At what share of As replaced by P is the heat capacity at 300 K of AlAs (zinc blende) equal to 20.7 J/(K·mol of atoms), within 0.1 J/(K·mol of atoms)? We settle this with PBEsol calculations in VASP. Keep in mind that the runs are limited to 0, 25, 50, 75 and 100 %.

A first run at 50 % comes out at 21.4 J/(K·mol of atoms).
The value is too high, and one run alone does not show the direction, so we add a run at 25 %. Result: 21.8 J/(K·mol of atoms).
A linear estimate from the last two points puts the target near 94 %, so we run at 100 %, the closest setting, and get 20.7 J/(K·mol of atoms).
This lands close enough to 20.7 J/(K·mol of atoms), and we stop.